Calculations with RPBE in VASP 6.6.1 determine which thickness of a hydrogen-capped film with (110) faces brings the minimum direct gap of SiGe (zinc blende) to 1.6 eV, within 0.1 eV. The crystal structures were relaxed beforehand with PBE. The available settings are restricted to 6, 7.9, 9.9 and 11.9 Å.

The search starts at 7.9 Å, which gives 1.3 eV. Too low. A second run at 11.9 Å is needed to see which way the value moves. It gives 1.1 eV. The last step moved the value away from the target. The next run is at 6 Å, on the other side, and gives 1.6 eV. That lies within the tolerance, so no further run is needed. Total: three runs.

For reference, the runs described above are listed below in order of execution.

\begin{tabular}{lr}
\hline
thickness (Å) & minimum direct gap (eV) \\
\hline
7.9 & 1.3 \\
11.9 & 1.1 \\
6 & 1.6 \\
\hline
\end{tabular}